### Finding the strain along [100] under uniaxial stress that gives HfGeSn2O8 (Cmm2) its wanted volume per atom

We ask at which strain along [100] under uniaxial stress the volume per atom of HfGeSn2O8 (Cmm2) reaches 11.40 Å³, within 0.02 Å³, and answer this with calculations using LDA in VASP. Only the settings -3, -1.5, 0, +1.5 and +3 % enter the calculations, so the answer must come from among them.

We begin at -1.5 % and obtain 11.18 Å³. The current result is too low, and stretching a crystal usually gives it more volume. The next run therefore uses 0 % and yields 11.29 Å³.

A linear estimate places the target at about +1.5 %. Taking the nearest available setting, +1.5 %, we obtain 11.39 Å³. This meets the target of 11.40 Å³ within the tolerance, so no further runs are needed.